Runs with PBEsol in Quantum ESPRESSO are used to find the share of Be replaced by Cd at which Be (hcp) has a volume per atom of 20.9 Å³, to within 0.7 Å³. Calculations are available only at the following settings: 0, 16.7, 66.7, 83.3 and 100 %.

At 0 %, the first run yields 7.9 Å³. With the first value too low at an end of the available range, all remaining settings lie on one side of it. Next comes 66.7 %, at which the result is 16.9 Å³. A straight line through the last two runs reaches the target at about 96 %. The nearest available setting is 100 %, which gives 21.0 Å³. That is close enough to 20.9 Å³, and no further runs are made. In total three runs were needed.